Finding the biaxial strain in the (010) plane that gives Ge11Sn5 (Pmm2) the wanted mean nearest-neighbour distance

Using PBEsol in the unnamed plane-wave code, we look for the biaxial strain in the (010) plane at which the mean nearest-neighbour distance of Ge11Sn5 (Pmm2) equals 2.5019 Å to within 0.0010 Å. Keep in mind that calculations are available only at -1.5, -0.75, 0, +0.75 and +1.5 %, so the answer has to be one of these settings.

We start at +1.5 % and obtain 2.5308 Å. So far the result is too high. Recall that stretching a crystal usually moves its atoms apart. Following that, we try 0 % next and obtain 2.5154 Å. A linear estimate from the last two points puts the target near -1.31 %. We take the closest setting, -1.5 %, and obtain 2.5014 Å. This meets the target of 2.5019 Å within the tolerance, so no further runs are needed.